**Choosing from crystals of two elements on the basis of effective hole mass**

The task is to find, among 13 crystals of two elements, one with an effective hole mass of 1.9 mₑ to within 0.1 mₑ. Candidates are calculated one by one with HSE06 in the unnamed code. The table below lists the minimum direct gap for each candidate, taken from earlier calculations.

```
candidate           minimum direct gap (eV)
AlN (wurtzite)                          5.6
Cu2O (Pn-3m)                            2.0
CaF2 (fluorite)                         9.6
HfSe2 (P4_2/nmc)                        0.9
HfS2 (P4_2/nmc)                         1.6
ZnO (P6_3mc)                            2.4
SnO2 (rutile)                           2.9
BeTe (zinc blende)                      4.5
HfO2 (Pca2_1)                           6.4
CdS (zinc blende)                       2.1
CdSe (wurtzite)                         1.5
ZnTe (zinc blende)                      2.2
PbTe (rock salt)                        1.2
```

For crystals of two elements, earlier calculations indicate that the effective hole mass is mostly larger where the minimum direct gap is larger. The selection of candidates follows this trend. Starting with CdSe, one obtains 0.3 mₑ. The value lies below the target, so CaF2, whose minimum direct gap of 9.6 eV is larger, is calculated next, giving 1.9 mₑ. That result is within the tolerance, and this crystal is therefore the one sought.